The number of layers required for a chosen ionisation energy in SnSe2 (CdI2 type)

Question: at which number of layers does the ionisation energy of SnSe2 (CdI2 type) reach 6.73 eV, within 0.01 eV? We answer it with calculations using PBE0@PBE in GPAW 26.7.0. Before these calculations, the structures had been relaxed with PBE+D3(BJ). The available settings are 1, 2, 3 and 5 layers. There are no runs at any other setting.

First run, at 5 layers: 6.64 eV.

We started at one end of the settings and landed too low. So the search continues on the only side left, with 2 layers, giving 6.76 eV.

The target lies between the results at 2 layers and 5 layers, so next is 3 layers, between the two. It gives 6.73 eV.

Inside the tolerance. The search finishes after three runs.